Locating the strain along [0001] under uniaxial stress at which AuPt (WC type) reached the desired density

The question was at which strain along [0001] under uniaxial stress the density of AuPt (WC type) would reach 19.538 g/cm³, within 0.007 g/cm³. Calculations with PET-OMat-S in UPET 0.3.1 were used to answer it. Calculations could be performed at -1, -0.5, 0, +0.5 and +1 %, and at these settings alone.

At 0 %, the first calculation yielded 19.472 g/cm³.

The value obtained so far was too low. Since stretching a crystal usually lowers its density, the next run used -1 %, which gave 19.536 g/cm³. The result was therefore close enough to the target of 19.538 g/cm³, and no further runs were made.